I want to find the share of S replaced by Se at which WMoTeS3 (single layer) has a lattice parameter a of 3.2803 Å, within 0.0070 Å. For this I use PBEsol in GPAW. My calculations are limited to the following settings: 0, 33.3, 66.7 and 100 %.

The first run, at 66.7 %, gives 3.2956 Å.

The value is too high. With only one run I cannot yet tell in which direction to move, so I make a second run at 33.3 %, which gives 3.2614 Å. The target 3.2803 Å lies between the results for 33.3 % and 66.7 %, which are neighbouring settings, but neither is close enough. The nearer of the two is 66.7 %, with 3.2956 Å. A straight line between them would reach the target at about 52 %.